## Locating a specified effective hole mass among crystals that contain gallium

Objective: identify which of 15 crystals that contain gallium has an effective hole mass of 0.30 mₑ, within 0.03 mₑ. The effective hole mass is calculated with r2SCAN in the unnamed code, one candidate at a time. Candidate band gaps from earlier calculations are tabulated below.

```
candidate,structure,band gap (eV)
MgGa2TeSe3,P1,2.194
Al3GaInN5,R3m,1.496
Al3Ga4Sb7,R3m,0.737
ScGaCu2S4,I-42m,1.256
Na2GaInS4,I-4,2.837
ScGa2BN4,P3m1,2.485
Al3GaIn2P6,P3m1,1.550
YGa2N3,Cmcm,1.200
Ga3In2As2P3,R3m,0.588
AlGa2In2P5,I-4m2,1.797
AlGa3InBP6,P1,1.486
AlGa3P4,P-43m,1.884
Al2GaInP4,P-4m2,1.892
Al2Ga3InN6,P31m,2.564
Ga3In2AsN4,P1,0.588
```

Within crystals that contain gallium, earlier results link a larger band gap to a larger effective hole mass in most cases. The selection relies on this.

First run: ScGa2BN4, giving 0.80 mₑ.

To bring the value down, a crystal with a smaller band gap is taken: AlGa3InBP6, at 1.486 eV. Its result is 0.27 mₑ.

This is the crystal sought, and the search ends.